The thickness of a film with (100) faces at which NbGeSb (P4/nmm) reaches the density of states near the Fermi level I was after

Using PBEsol in VASP, I looked for the thickness of a film with (100) faces at which the density of states near the Fermi level of NbGeSb (P4/nmm) equals 0.81 states/eV per atom to within 0.02 states/eV per atom. Only the following settings could be computed: 3.7, 5.5, 7.4 and 9.2 Å.

I started at 9.2 Å and got 0.67 states/eV per atom. Because I had started at an extreme setting and fallen short, there was only one direction left to go. I moved to 5.5 Å and obtained 0.93 states/eV per atom. The target falls somewhere between 5.5 Å and 9.2 Å. At 7.4 Å, between the two, I get 0.80 states/eV per atom. This is within the tolerance, so the search is over.